Search among crystals of three elements for a given density

Target: a density of 3.8 g/cm³, within 0.2 g/cm³, among 14 crystals of three elements. Each candidate is calculated in turn with LDA in the unnamed plane-wave code.

The mean atomic mass of each candidate is already known:

| candidate | structure | mean atomic mass (u) |
|---|---|---|
| TiSiC2 | P3m1 | 24.99 |
| ZrTiC2 | P4/mmm | 40.78 |
| Ge3TeS2 | I4/mmm | 68.27 |
| Si2GeSn | R3m | 61.88 |
| MnMoN2 | P6_3/mmc | 44.73 |
| Fe2Co3Ni3 | P-4m2 | 58.07 |
| MgSnO2 | Pmm2 | 43.75 |
| Cs2PdC2 | P-3m1 | 79.25 |
| CaSnF6 | Fm-3m | 34.10 |
| Ta3Nb2N5 | Amm2 | 79.87 |
| Mg2AgAu | P4/mmm | 88.36 |
| Mn2SeO | I-4m2 | 51.21 |
| TiFe2Sn | Heusler | 69.57 |
| WMoO6 | P42_12 | 46.97 |

Earlier results for crystals of three elements show that those with a higher mean atomic mass mostly have a higher density, which guides the choice.

1. The density of Mg2AgAu, the first candidate, comes out as 8.8 g/cm³.
2. Too high, so we move to a lower mean atomic mass: Mn2SeO, with 51.21 u, gives 7.0 g/cm³.
3. This is too high, so a crystal with a lower mean atomic mass is next: TiSiC2, at 24.99 u. It gives 3.7 g/cm³.

The result meets the target of 3.8 g/cm³ within tolerance, and the search ends with this crystal after three runs.